The aim is an energy above the undeformed crystal of 4.3 meV/atom for CsSnI3 (cubic perovskite), within 0.3 meV/atom, and the uniaxial strain along z needed for it is determined by calculation (PBE, the unnamed code). The runs are limited to -3, -2.4, -1.8, -1.2 and -0.6 %, and no other settings can be calculated.

A first run was made at -1.2 %, giving 1.3 meV/atom.

With the value so far being too low, the search is moved towards -2.4 %, because the energy rises as the crystal is deformed further. This run gives 4.4 meV/atom.

The value is accepted, since it falls within the tolerance of the target. The search ends after two runs.